Calculations with SCAN in VASP 6.6.1 were used to find at which share of Sn replaced by Si the lattice parameter c of SnO2 (rutile) came to 3.1926 Å, within 0.0300 Å. Only 0, 25, 50, 75 and 100 % were available as settings for the runs.

At 75 %, the first result was 2.8199 Å. Since the result was too low and a single run did not show the direction, 100 % was tried next. The value there was 2.6711 Å. The last step went the wrong way, so the next run was at 25 %, on the other side. It gave 3.0747 Å. From the last two runs, a linear estimate placed the target near 3 %. The closest setting that could be used was 0 %, where the value was 3.2042 Å. The result matched the target of 3.1926 Å within the tolerance, and no further runs were made.